At which strain along [010] under uniaxial stress does the density of ZnAs (Pbca) come to 5.724 g/cm³, within 0.004 g/cm³? Calculations with PET-OMat-S, carried out in UPET, are used to answer this. Only the settings -1.2, 0, +1.2 and +2.4 % are available for the runs.

The initial calculation at 0 % yields 5.786 g/cm³. With the value too high, the choice of the next setting follows from physics: stretching a crystal usually lowers its density. The run at +1.2 % gives 5.754 g/cm³. The straight line through the two most recent results meets the target at roughly +2.3 %. At +2.4 %, the nearest setting available, the result is 5.723 g/cm³. This result is acceptable within the tolerance, which ends the search.